Target: an ionisation energy of 6.285 eV, within 0.060 eV. Candidates: 10 sheets that contain molybdenum. Method: PBE+D3(BJ) in VASP, one crystal per run. The table below lists the band gap of each candidate, taken from earlier calculations.

```
candidate                           form  band gap (eV)
ZrMo2O8                         3 layers          3.159
MoTe2            turned 180°, Te over Mo          0.824
Mo3Se2S4                    single layer          1.691
MoTeS                           4 layers          0.000
MoS2        turned 180°, S over a hollow          1.274
W3MoS8                      single layer          1.831
WMoO4                           3 layers          0.890
V2WMoO10                    single layer          0.218
Re2WMo2S10                  single layer          0.303
WMo3S8                      single layer          1.791
```

We rely on a trend seen earlier for sheets that contain molybdenum: where the band gap is larger, the ionisation energy is mostly higher as well. This helps decide which candidate comes next.

We start with ZrMo2O8. It gives 8.828 eV. Since the value is too high, the next choice is WMoO4, whose band gap of 0.890 eV is smaller. It yields 6.280 eV. That meets the requirement, and this crystal is the one the search was after. The search took two runs.